Picking one of the crystals that contain gallium by its maximum atomic spin moment

We look for a maximum atomic spin moment of 0.492 μB, within 0.100 μB, among 11 crystals that contain gallium. The maximum atomic spin moment is calculated with LDA in CP2K, one candidate at a time. The geometry of each crystal was relaxed earlier, using PBE. The table below lists the density of states near the Fermi level for every candidate, taken from earlier calculations.

| candidate | structure | DOS within 0.2 eV of the Fermi level (states/eV per atom) |
|---|---|---|
| Mn2Al2GaGe | P4mm | 0.36 |
| V3Ga | Pm-3n | 1.92 |
| Cr6GaBi | P-6m2 | 1.13 |
| Mn2Al4GaNi | Pmmm | 0.46 |
| Mn6GaBi | P-6m2 | 1.05 |
| Mn6AlGaC2 | Fm-3m | 0.99 |
| MnGa | P2_13 | 0.85 |
| V3Ga | P6_3/mmc | 1.80 |
| MnGaGe | P4/nmm | 0.47 |
| GaFe6Bi | P-6m2 | 0.64 |
| VGaSnC | P3m1 | 0.63 |

Earlier results for crystals that contain gallium show that those with a higher density of states near the Fermi level mostly have a smaller maximum atomic spin moment. We use this to guide the choice.

We begin with MnGaGe and get 2.473 μB. The result is too high. We move to a higher density of states near the Fermi level and take Cr6GaBi (1.13 states/eV per atom). It gives 0.324 μB. The linear estimate from the last two results is a density of states near the Fermi level of about 1.08 states/eV per atom. Mn6GaBi, at 1.05 states/eV per atom, is the nearest one left. Its result is 2.311 μB. So far the results point to a window. The wanted crystal should have its density of states near the Fermi level between 1.05 states/eV per atom and 1.13 states/eV per atom. That follows from the data and from the rule we searched by. But no untried candidate sits in that window, so the search closes empty. Closest so far: Cr6GaBi, with 0.324 μB.